This search concerned the biaxial strain in the (001) plane needed for KNaMgF4 (I4mm) to reach a minimum direct gap of 8.61 eV, within 0.01 eV. The minimum direct gap was calculated with HSE06@PBE, using GPAW 26.7.0. The crystal structures had been relaxed with PBEsol before these calculations were made. The calculations were restricted to the settings -3.6, -2.4, -1.2 and 0 %, and no other values were accessible.

A first run was made at 0 % and gave 8.54 eV. Since the first run was at the limit of the range and gave too low a value, every remaining candidate lay on one side of it. The following run used -2.4 % and returned 8.69 eV. Drawing a straight line through the last two results placed the target near -1.1 %. The closest setting available was -1.2 %, and it gave 8.61 eV. That value was close enough to 8.61 eV, and no further runs were made. In total the search took three runs.